Search for the share of Cl replaced by H that gives KCl (rock salt) a target mean nearest-neighbour distance

Sought: the share of Cl replaced by H at which the mean nearest-neighbour distance of KCl (rock salt) reaches 2.962 Å, within 0.020 Å. This is answered by calculations with PBEsol in VASP. No settings other than 0, 25, 50, 75 and 100 % are available for runs.

At 0 %, the first result is 3.124 Å. An extreme setting was used first and produced a result above the target. Only one side of the range is left to search. 25 % gave 3.084 Å. The step went the right way and fell short, so 50 % is tried next. It gives 3.029 Å. A linear estimate from the last two runs puts the target near 80 %. The closest setting available is 75 %, which gives 2.948 Å. The target is reached within the tolerance, and the search is stopped.

The table below lists the runs described above, in the sequence in which they were performed.

\begin{tabular}{lr}
\hline
share replaced (\%) & mean nearest-neighbour distance (Å) \\
\hline
0 & 3.124 \\
25 & 3.084 \\
50 & 3.029 \\
75 & 2.948 \\
\hline
\end{tabular}